At which pressure does Na3Hg (Fm-3m) reach a volume per atom of 25.0 Å³, within 0.3 Å³? This is determined by calculations with PBEsol in VASP. The data set contains runs at 0, 1.5, 3, 4.5 and 6 GPa and at no other settings.

At 0 GPa, the first calculation yields 27.3 Å³. The current value is too high. Since pressure lowers the volume per atom, the next setting is 3 GPa, which gives 23.5 Å³. A linear estimate based on the last two runs gives 1.8 GPa. The closest available setting is 1.5 GPa. It yields 25.0 Å³. This value meets the target within the tolerance, and the search is finished after three runs.

Each run is given below, in the sequence in which it was carried out.

| pressure (GPa) | volume per atom (Å³) |
|---|---|
| 0 | 27.3 |
| 3 | 23.5 |
| 1.5 | 25.0 |